This section searches for the biaxial strain in the (001) plane that brings the density of PbZrO3 (Amm2) to 7.83 g/cm³, within 0.01 g/cm³. All runs use PBE in VASP. Our runs are limited to the settings -3, -2, -1 and 0 %.

At 0 %, our first run yields 7.67 g/cm³. So far the result is too low. We know that stretching a crystal usually lowers its density. This points to -1 %, which yields 7.75 g/cm³. The last two runs suggest, by a straight line, that the target lies at about -2.0 %. We therefore run at -2 %, the closest available choice, and get 7.83 g/cm³. With 7.83 g/cm³ at -2 %, the search reaches its target. It needs three runs.